## On the strain along [001] under uniaxial stress required for a prescribed volume per atom of TiRh (P4/mmm)

This study seeks the strain along [001] under uniaxial stress that brings the volume per atom of TiRh (P4/mmm) to 14.36 Å³, within 0.01 Å³, by means of PBEsol calculations with VASP 6.6.1. Calculations could be carried out only at -3, -1.5, 0, +1.5 and +3 %.

A first calculation is made at 0 %, giving 14.42 Å³. The value obtained so far is too high. Since stretching a crystal usually gives it more volume, the next run used −3 %, which gave 14.36 Å³. This value lies within the tolerance, and the search therefore ends after two runs.